Matching a target volume per atom across crystals that contain nickel

Among 11 crystals that contain nickel, we look for a volume per atom of 17.3 Å³, within 0.3 Å³. One candidate at a time, SevenNet-0 calculations in SevenNet give the volume per atom.

The known mean atomic mass of every candidate appears in the following table.

| candidate | mean atomic mass (u) |
|---|---|
| Ti2FeNiO6 (R3) | 30.6 |
| NiSb2O6 (P-31m) | 44.2 |
| In2Ni3Au (I4mm) | 100.4 |
| Ta2Ni (antifluorite) | 140.2 |
| CoNiPt2Si4 (Pm) | 77.5 |
| Al5CoNi2Ru (Pmm2) | 45.8 |
| Ti2Ni (antifluorite) | 51.5 |
| Al4Co3Ni (Im-3m) | 42.9 |
| Ni2PI (Cm) | 68.8 |
| FeNi3 (R-3m) | 58.0 |
| TiNi (Pmma) | 53.3 |

Earlier results for crystals that contain nickel suggest a rule of thumb. If the mean atomic mass is higher, the volume per atom is mostly larger as well, and this steers the search. We begin with Ti2Ni and obtain a volume per atom of 16.7 Å³. We need a higher result, so we take TiNi, with a higher mean atomic mass of 53.3 u. The calculation gives 13.6 Å³. For TiNi, the value goes the wrong way, which shows that the mean atomic mass is not all that counts. Since the value is too low, we try In2Ni3Au, which has a higher mean atomic mass (100.4 u). It gives 16.3 Å³. This is too low, so we move to a crystal with a higher mean atomic mass: Ta2Ni, with 140.2 u. It gives 17.4 Å³. This crystal matches the target of 17.3 Å³, and the search ends.